Our aim is to find the strain along [001] under uniaxial stress at which Cu3N (ReO3 type) has a volume per atom of 13.37 Å³, within 0.02 Å³. To this end we carry out a series of AM05 calculations in SIESTA. We should keep in mind that runs are possible only at -3.6, -2.4, -1.2 and 0 %.

We begin at 0 %, where the calculation yields 13.57 Å³. We know that stretching a crystal usually gives it more volume. With the current value too high, this points us toward −1.2 %, and the run there gives 13.46 Å³.

The straight line through the two most recent runs crosses the target at about −2.2 %. Taking the closest available setting, −2.4 %, we find 13.36 Å³. The result therefore lies close enough to the target of 13.37 Å³, and we stop after three runs.